The question is which biaxial strain in the (110) plane brings the mean nearest-neighbour distance of GaP (zinc blende) to 2.359 Å, within 0.001 Å. Calculations with PBEsol in ABINIT answer it. The available settings are limited to -0.5, 0, +0.5 and +1 %.

At 0 % the result is 2.357 Å. The result so far is too low, and stretching a crystal usually moves its atoms apart. This points to +1 %, which gives 2.363 Å. A straight line through the last two runs reaches the target at about +0.33 %. The nearest available setting, +0.5 %, gives 2.360 Å. This is within tolerance. The search ends.